## Finding the strain along [11-20] under uniaxial stress that gives WO3 (P6/mmm) a chosen transverse strain

The task is to find the strain along [11-20] under uniaxial stress at which WO3 (P6/mmm) has a transverse strain of -0.332 %, to within 0.030 %. The calculations use WC in SIESTA 5.4.2. Only the following settings are available for runs: -2.4, -1.2, +1.2 and +2.4 %.

The run at -2.4 % comes first and gives 0.322 %. Here a crystal that is stretched in one direction usually shrinks across it. With the value so far too high, that places the next run at +1.2 %, and the result there is -0.160 %.

From a straight line through the last two points we estimate +2.5 %. The closest setting available is +2.4 %, giving -0.318 %. This result is close enough to the target of -0.332 %, and we stop here after three runs.